**Searching crystals of two elements for a given minimum direct gap**

This section looks for one among 15 crystals of two elements with a minimum direct gap of 1.829 eV, within 0.200 eV. Candidates are calculated one at a time with AM05 in SIESTA 5.4.2. Below, the formation energy of each candidate is given. All values stem from earlier calculations.

| candidate | formation energy (eV/atom) |
|---|---|
| SiGe (R3m) | 0.0177 |
| SiGe (Imm2) | 0.0228 |
| MgSe (zinc blende) | -1.2110 |
| SiO2 (P1) | -2.6928 |
| AlN (NiAs type) | -1.2511 |
| Al4C3 (R-3m) | -0.0200 |
| CdSe (zinc blende) | -0.5704 |
| La2O3 (P-3m1) | -3.4495 |
| Nb2O5 (Pmmn) | -2.7485 |
| MgF2 (rutile) | -3.5450 |
| CaTe (rock salt) | -1.6784 |
| SiO2 (rutile) | -2.7550 |
| ZrO2 (rutile) | -3.4392 |
| SiC (R-3m) | 0.0839 |
| HfO2 (I4_1/amd) | -3.5495 |

Among crystals of two elements, the formation energy and the minimum direct gap mostly move in opposite directions. So a higher formation energy points to a smaller minimum direct gap. This guides the next choice.

1. The first candidate is AlN. Its minimum direct gap comes out as 4.974 eV.
2. Since this is too high, SiC is chosen next. Its formation energy, 0.0839 eV/atom, is higher. It gives 1.767 eV.

So this crystal meets the target of 1.829 eV. The search stops.